Which of 10 crystals of space group P-6m2 that contain sulfur has a density of 5.2 g/cm³, within 0.1 g/cm³? The density is calculated with PBE+D3(BJ) in GPAW, one candidate at a time. The candidates are listed below together with their mean atomic mass, which is known beforehand.

```
candidate   mean atomic mass (u)
TaNb3S8                     59.7
NbReMo2S8                   60.6
Nb2ReWS8                    67.7
VCrS4                       38.5
Ga2TeS                      74.8
VWS4                        60.5
VMoS4                       45.9
Mo2SeS3                     61.2
Ca2SeS                      47.8
ReMo3Se4S4                  76.5
```

For crystals of space group P-6m2 that contain sulfur, earlier work suggests a general tendency: where the mean atomic mass is higher, the density is mostly higher as well. The search makes use of this.

Calculated first, VCrS4 has a density of 4.0 g/cm³.

Since the value is too low, the next candidate should have a higher mean atomic mass. VMoS4, with 45.9 u, gives 4.5 g/cm³.

A linear estimate from the last two results gives a mean atomic mass of about 56.3 u. TaNb3S8 is nearest among those left. Its mean atomic mass is 59.7 u, and it gives 5.3 g/cm³.

This crystal fulfils the requirement, and no further candidates need to be examined.